Calculations with GLLB-SC in GPAW 26.7.0 are used to identify which of 12 crystals that contain phosphorus has an effective hole mass of 0.80 mₑ, to within 0.02 mₑ. They are done one candidate at a time. The geometries entering these calculations come from an earlier relaxation with PBEsol.

Earlier calculations give the band gap for each candidate, as shown below.

| candidate | structure | band gap (eV) |
|---|---|---|
| CdGeP2 | I-42d | 1.646 |
| Mg2PI | R-3m | 2.555 |
| Ca2PCl | R-3m | 3.057 |
| Cd4P6ICl | C2 | 2.017 |
| AlIn2AsP2 | Imm2 | 2.062 |
| Al2GaP3 | P3m1 | 2.672 |
| GaAlP2 | P-4m2 | 2.644 |
| Ga2InP3 | P3m1 | 1.866 |
| MgCd2AsP | P3m1 | 0.919 |
| AlGa5P6 | Cm | 2.606 |
| Mg2PCl | P-6m2 | 3.450 |
| Sr2PBr | R-3m | 3.308 |

Since earlier results for crystals that contain phosphorus show that a larger band gap mostly comes with a larger effective hole mass, the candidates are chosen with this in mind.

Starting with Mg2PI, the effective hole mass is found to be 0.44 mₑ.

Too low. We move to a larger band gap and take Mg2PCl, whose band gap is 3.450 eV. The result is 0.80 mₑ.

This crystal is therefore the one that was sought, and the search ends here.